### Finding the biaxial strain in the (100) plane that gives Fe6Co6NiPt (P4mm) its target density

At which biaxial strain in the (100) plane does the density of Fe6Co6NiPt (P4mm) hit 9.48 g/cm³, within 0.01 g/cm³? We find out by running PBE calculations in the unnamed code. The settings available for runs are -0.5, 0, +0.5 and +1 %, and only those.

We start at -0.5 % and get 9.51 g/cm³. So far the result is too high. We know that stretching a crystal usually lowers its density, so that points to 0 % as the next setting. It gives 9.48 g/cm³. Good enough: it is inside the tolerance band around 9.48 g/cm³, so no further runs are needed.